At which strain along [0001] under uniaxial stress does GaS (R3m) have an effective hole mass of 0.499 mₑ? A deviation of up to 0.005 mₑ is accepted. The search uses PBE calculations run in GPAW 26.7.0. The calculations used structures relaxed earlier with PBE+D3(BJ). The set of accessible settings is limited to 0, +1.2, +2.4 and +3.6 %.

The first setting is 0 %. It yields 0.397 mₑ. The first run used a setting at one end of the range. Its result was too low. Only settings on one side now remain. The next run uses +1.2 %. It gives 0.426 mₑ.

By a straight line through the last two points, the target lies near +4.2 %. +3.6 % is the nearest setting available. It yields 0.497 mₑ. The condition is fulfilled. No further runs are needed.